Which of 11 crystals that contain palladium has a mean nearest-neighbour distance of 2.6237 Å, within a tolerance of 0.0200 Å? To answer this, the mean nearest-neighbour distance is computed for each candidate in turn with SevenNet-0 in SevenNet. The following table lists the candidates together with their mean atomic mass, which is already known.

| candidate | mean atomic mass (u) |
|---|---|
| InAgAuPd (P3m1) | 131.5 |
| Pd3P (Pnma) | 87.6 |
| CoPd2PtSi4 (Pm) | 72.4 |
| NiPd2Sb4 (Cm) | 108.4 |
| LiY3Zn2Pd2 (R-3m) | 77.2 |
| Ag3Pd3Sn2 (Pmm2) | 110.0 |
| Sr2MgPdO4 (P4/mmm) | 46.2 |
| AuPd5Sn2 (Amm2) | 120.8 |
| Pd3Pt5Mo4 (C2) | 139.9 |
| Ta3Pd8Si (P-6m2) | 118.5 |
| In4Co3Ni3AgPd (Pm) | 85.5 |

In crystals that contain palladium, a higher mean atomic mass has usually been associated with a larger mean nearest-neighbour distance. This observation, limited to crystals that contain palladium, guides the order in which candidates are examined.

Starting with Pd3Pt5Mo4, the calculated mean nearest-neighbour distance amounts to 2.7300 Å. The value lies above the target. The next candidate is therefore InAgAuPd, with a lower mean atomic mass of 131.5 u, and its calculation yields 2.7424 Å. The calculation for InAgAuPd departs from the target rather than approaching it. This indicates that other factors besides the mean atomic mass play a part. The search goes on. As the result is too high, Ta3Pd8Si is chosen next, its mean atomic mass of 118.5 u being lower. It produces 2.6234 Å. This crystal is therefore the one sought, and the search concludes.